**Adjusting the share of Cl replaced by Br to set the longitudinal speed of sound of SrHCl (P4/nmm)**

This search aims to find the share of Cl replaced by Br at which SrHCl (P4/nmm) attains a longitudinal speed of sound of 4.3 km/s, to within 0.1 km/s, using PET-OMAD-S calculations in UPET. Only the settings 0, 25, 50, 75 and 100 % were available for the calculations, and any answer must be drawn from them.

We begin at 0 %, which yields 4.5 km/s.

With the first run at a limit of the range and its value too high, the search could move in one direction only. It turned next to 25 %, and the result was 4.3 km/s.

That is close enough to the target of 4.3 km/s, and the search is complete after two runs.